### Searching crystals of space group C2/m for a given formation energy

Target: formation energy equal to -2.4573 eV/atom within 0.1000 eV/atom, among 9 crystals of space group C2/m. Method PBEsol, code GPAW, one candidate per run.

The mean atomic mass of each candidate is already known:

| candidate | mean atomic mass (u) |
|---|---|
| Ni3Bi4 | 145 |
| MgAl4SnO8 | 27 |
| TaPt2Te2Se4 | 127 |
| BiSb6 | 134 |
| Ni2AsP | 56 |
| Li3Al2Sb2 | 45 |
| VPt2Te2Se4 | 112 |
| BaHfAg2O4 | 74 |
| ZrHfO4 | 56 |

For crystals of space group C2/m, previous results show a trend: higher mean atomic mass, mostly higher formation energy. The choice of candidates follows it. The calculated formation energy of BiSb6, the first candidate, is 0.0340 eV/atom. Above target, so the next candidate has a lower mean atomic mass: Li3Al2Sb2 at 45 u. It gives -0.0891 eV/atom. Too high. Moving to a lower mean atomic mass, I ran MgAl4SnO8 (mean atomic mass 27 u) and got -2.4430 eV/atom. That is close enough to -2.4573 eV/atom to be within the tolerance, so this crystal is the one sought.